Searching crystals of space group I-4m2 for a target formation energy

Which of 12 crystals of space group I-4m2 has a formation energy of −0.5755 eV/atom, within 0.1000 eV/atom? The formation energy is calculated for one candidate at a time with SevenNet-0 in SevenNet. The candidates and their mean nearest-neighbour distances, as found in earlier calculations, are these:

```
candidate,mean nearest-neighbour distance (Å)
Ga2InP3,2.4221
BaNbMnAs2,2.7415
YTaSiGeO8,1.7875
GaIn2P3,2.4918
La3Si2N3O4,2.1063
In3SbAs2,2.7229
NaAgPdH4,1.8512
GaIn2As2P,2.5470
LaYP2O8,1.7018
Al2CuPSe2,2.4053
ZrSi4Ge5,2.4359
ZrSiO4,1.8511
```

Earlier results for crystals of space group I-4m2 show that those with a larger mean nearest-neighbour distance mostly have a higher formation energy. This guides the choice among the candidates.

First comes In3SbAs2, whose formation energy is −0.1842 eV/atom.

To lower the result, we choose GaIn2As2P, whose mean nearest-neighbour distance of 2.5470 Å is smaller. The calculation gives −0.2592 eV/atom.

A straight line through the last two results puts the target at a mean nearest-neighbour distance of about 1.8052 Å. Of the remaining candidates, YTaSiGeO8 comes nearest, with 1.7875 Å, and it gives −2.6531 eV/atom.

The last two results, joined by a straight line, reach the target at a mean nearest-neighbour distance of about 2.4466 Å. Next comes ZrSi4Ge5, the closest left at 2.4359 Å, which gives 0.0915 eV/atom.

Too high. The next candidate should have a smaller mean nearest-neighbour distance, so we take La3Si2N3O4 (2.1063 Å). Its result is −2.2350 eV/atom.

Based on a straight line through the last two values, the target lies at a mean nearest-neighbour distance of approximately 2.3414 Å. The closest candidate not yet calculated is Al2CuPSe2, at 2.4053 Å, and its result is −0.6376 eV/atom.

Its value matches the target of −0.5755 eV/atom within the tolerance, so this is the crystal the search looked for.